Target band gap for Sc2AlGaO6 (P-6m2): search over biaxial strain in the (0001) plane

The biaxial strain in the (0001) plane is sought at which Sc2AlGaO6 (P-6m2) has a band gap of 3.52 eV, to within 0.01 eV. The band gap is calculated with PBE using GPAW 26.7.0. All structures were relaxed with LDA before these calculations. Calculations are available only at the following settings: -3, -2, -1 and 0 %.

The search starts at 0 %, with a result of 3.44 eV. The first run used the extreme setting at one end of the available range, and its value was already too low. Only settings on one side of it could therefore raise the value, and the next run used -2 %, which gave 3.52 eV. The deviation from the target is within the tolerance. The search therefore ends.